**Target minimum direct gap: candidates among crystals that contain bromine**

Which of 10 crystals that contain bromine has a minimum direct gap of 5.9 eV, within 0.2 eV? We calculate the minimum direct gap one candidate at a time with HSE06@PBE in GPAW. Structures used here come from earlier relaxations with PBEsol.

The table below lists the mean atomic mass of each candidate, which is already known:

| candidate | mean atomic mass (u) |
|---|---|
| Sr2BrN (R-3m) | 67.3 |
| K2TlSbBr6 (Fm-3m) | 88.4 |
| CsPbI2Br (P4/mmm) | 134.8 |
| Li4BrCl3 (C2/m) | 26.8 |
| Cs2BrClO6 (Cm) | 47.7 |
| CaBr2 (rutile) | 66.6 |
| Cs2BrF (P4/mmm) | 91.2 |
| Cs2LiBiBr6 (Fm-3m) | 96.1 |
| Ag2IBr (R3m) | 105.6 |
| Na2BrF (R-3m) | 36.2 |

The choice is guided by earlier results for crystals that contain bromine: where the mean atomic mass is higher, the minimum direct gap is mostly smaller. The first candidate is Cs2LiBiBr6, and its minimum direct gap comes out as 4.1 eV. To raise the value, the next candidate has a lower mean atomic mass. This is CaBr2 at 66.6 u, giving 5.8 eV. This is within the tolerance, so this crystal is the one sought.